Using VASP 6.6.1 with PBEsol, a series of runs for BaSbBr (Fdd2) was made to locate the thickness of a film with (010) faces that gives an electron affinity of 2.733 eV to within 0.030 eV. Only the settings 5.1, 7.7, 10.2 and 12.8 Å were accessible in the calculations.

The first run, at 7.7 Å, gives 2.994 eV. This is above the target, and since a single run does not show which direction to take, a second run follows at 5.1 Å, giving 2.727 eV. With this value inside the tolerance, the search is complete.